**Searching crystals that contain sulfur for a chosen minimum direct gap**

The aim was to find, among 10 crystals that contain sulfur, one whose minimum direct gap is 1.83 eV to within 0.07 eV, calculating candidates one after another with r2SCAN in the unnamed code. Earlier calculations provide the formation energy for the candidates, as summarised in the table.

```json
[
  {"candidate": "ThNaCuS3 (Cmcm)", "formation energy (eV/atom)": -1.624},
  {"candidate": "Al4SeC2S (I-4)", "formation energy (eV/atom)": -0.672},
  {"candidate": "Cu2GePbS4 (I-4)", "formation energy (eV/atom)": -0.377},
  {"candidate": "HfSnS4 (P2_1/m)", "formation energy (eV/atom)": -0.989},
  {"candidate": "CdZnS2 (P-4m2)", "formation energy (eV/atom)": -0.893},
  {"candidate": "BeCd3Se2S2 (Cmm2)", "formation energy (eV/atom)": -0.817},
  {"candidate": "Cd3Te2S (P3m1)", "formation energy (eV/atom)": -0.608},
  {"candidate": "MgZnSeS (P3m1)", "formation energy (eV/atom)": -1.185},
  {"candidate": "Ag2S (P4_32_12)", "formation energy (eV/atom)": -0.122},
  {"candidate": "K2GaInS4 (I-4)", "formation energy (eV/atom)": -1.178}
]
```

The choice is guided by earlier results for crystals that contain sulfur, in which a higher formation energy mostly came with a smaller minimum direct gap.

For K2GaInS4, the first candidate, the minimum direct gap is 2.74 eV. The value is above the target, and the next candidate therefore has a higher formation energy. For Al4SeC2S, with −0.672 eV/atom, the result is 1.87 eV. This is within the tolerance, so the crystal sought has been found after two runs.